Among 10 crystals of space group Pmm2 that contain copper, one was sought with a bulk modulus of 210 GPa, within 8 GPa. The PBEsol calculations, run in VASP 6.6.1, took one candidate at a time.

Below are the candidates together with their formation energy, as found in earlier calculations.

```
candidate,formation energy (eV/atom)
CuRu3,0.241
CuPtMo2,-0.072
YCuTeO,-1.482
ScCuTeS,-0.968
AlCuRu2,-0.052
AlNiCuRh,-0.267
CuAg5Sn2,-0.014
CoCu3,0.137
AlNi2Cu,-0.275
TlCuSeS,-0.218
```

The choice of candidates drew on a pattern seen earlier in crystals of space group Pmm2 that contain copper: where the formation energy was higher, the bulk modulus was mostly higher as well.

1. CuAg5Sn2 was calculated first. Its bulk modulus came to 104 GPa.
2. Too low, and the search moved to a higher formation energy, choosing CuRu3 (0.241 eV/atom), which gave 296 GPa.
3. The last two points, on a straight line, placed the target at a formation energy of about 0.127 eV/atom. Among those left, CoCu3 with 0.137 eV/atom came closest. Its result was 179 GPa.

That was where the search stopped. Both the earlier results and the guiding rule pointed to a formation energy between 0.137 eV/atom and 0.241 eV/atom, but none of the remaining candidates sat in that window. CoCu3 had come closest, at 179 GPa.